Goal: a Debye temperature of 305.64 K, within 10.00 K, among 13 crystals that contain nickel. One candidate per run, calculated with PET-OMat-S in UPET. The following mean nearest-neighbour distances come from earlier calculations on the candidates.

```
candidate	structure	mean nearest-neighbour distance (Å)
InNi2Sb	Immm	2.7559
CoNi2RuSi8	P4/mmm	2.3435
Ni2IrSi2Ge	Pm	2.3907
CdNi3C	Pm-3m	2.0875
NiRuGe2	P4/mmm	2.5864
Fe2CoNi	P2/m	2.4345
CoNiPd2	Pmmm	2.6370
ZnNiPt2	C2/m	2.6576
Co2Ni2PdSi10	Imm2	2.3274
LaYNi2C4	Pmm2	1.8576
Ni2Cu3AgSn2	R3m	2.6070
CoNi2	CdI2 type	2.4705
GdCoNi4	Cmmm	2.4831
```

Earlier results for crystals that contain nickel indicate that those with a larger mean nearest-neighbour distance mostly have a lower Debye temperature, and the search uses this.

Run 1: Fe2CoNi, giving 410.70 K.

Too high. A candidate with a larger mean nearest-neighbour distance is next, ZnNiPt2 (2.6576 Å), which gives 293.37 K.

A straight line through the last two results puts the target at a mean nearest-neighbour distance of about 2.6343 Å. Of the remaining candidates, CoNiPd2 comes nearest (2.6370 Å) and gives 378.54 K.

The search ended without a match. Based on the results so far and the search rule, the wanted crystal should have a mean nearest-neighbour distance between 2.6370 Å and 2.6576 Å, but no untried candidate falls in that range. The closest result was that of ZnNiPt2, at 293.37 K.